At which biaxial strain in the (001) plane does the band gap of SiS2 (Ibam) reach 3.740 eV, within 0.006 eV? Calculations with HSE06@PBE in GPAW are used to find out. All structures had been relaxed with PBE+D3(BJ) before these calculations. Results can be obtained at 0, +0.8, +1.6 and +2.4 %, but not at intermediate settings.

The first run, at 0 %, gives 3.703 eV.

A value too low at the extreme setting leaves settings on one side only. Of these, +1.6 % comes next. Its result is 3.780 eV.

A straight line through the last two runs reaches the target at about +0.77 %. The nearest available setting is +0.8 %, which gives 3.739 eV.

With the target at 3.740 eV, the result falls within the tolerance. The search therefore stops.